A target mean nearest-neighbour distance among crystals that contain chromium

Which of 11 crystals that contain chromium has a mean nearest-neighbour distance of 1.52 Å, within 0.03 Å? We calculate the mean nearest-neighbour distance one candidate at a time with MACE-MPA-0 in MACE. Here are the candidates with their known mean atomic masses:

```json
[
  {"candidate": "CrBO3", "structure": "R-3c", "mean atomic mass (u)": 22.2},
  {"candidate": "VCr3B3C", "structure": "Amm2", "mean atomic mass (u)": 31.4},
  {"candidate": "MnCrSe2", "structure": "Imm2", "mean atomic mass (u)": 66.2},
  {"candidate": "Li2MnCr3O8", "structure": "P6_3mc", "mean atomic mass (u)": 25.2},
  {"candidate": "CrFeCo2N4", "structure": "Cm", "mean atomic mass (u)": 35.2},
  {"candidate": "Cr2SO9", "structure": "Cmmm", "mean atomic mass (u)": 23.3},
  {"candidate": "CrCo", "structure": "P4/mmm", "mean atomic mass (u)": 55.5},
  {"candidate": "CrMo2CN2", "structure": "Imm2", "mean atomic mass (u)": 47.3},
  {"candidate": "CuCrO2", "structure": "R-3m", "mean atomic mass (u)": 36.9},
  {"candidate": "Hf4VCr2N7", "structure": "C2/m", "mean atomic mass (u)": 69.1},
  {"candidate": "Cr4GaCuS8", "structure": "F-43m", "mean atomic mass (u)": 42.7}
]
```

We choose candidates with one rule in mind: in earlier results for crystals that contain chromium, those with a higher mean atomic mass mostly had a larger mean nearest-neighbour distance.

1. The first candidate is CuCrO2, with a mean nearest-neighbour distance of 1.90 Å.
2. The value is above the target. A lower mean atomic mass is therefore sought, and CrBO3 (22.2 u) is calculated next, giving 1.51 Å.

The value is within the tolerance, so the search ends with this crystal after two runs.